Target electron affinity of GeSe (single layer): scan over biaxial strain in its plane

The question was at which biaxial strain in its plane the electron affinity of GeSe (single layer) would come to 3.26 eV, with a tolerance of 0.01 eV. Calculations with RPBE in Quantum ESPRESSO 7.5 were used to answer it. All structures used here had first been relaxed with PBEsol. The available settings were -1.5, 0, +1.5 and +3 %, and no runs were made at other values.

Starting at 0 %, the calculation returned 3.14 eV. Because the value was too low and one run could not tell the direction, the next run was placed at +3 %. It gave 3.37 eV.

A linear estimate from the last two runs put the target at about +1.6 %, so we ran at +1.5 %, the closest setting available. It gave 3.26 eV. This met the requirement, and no further runs were made.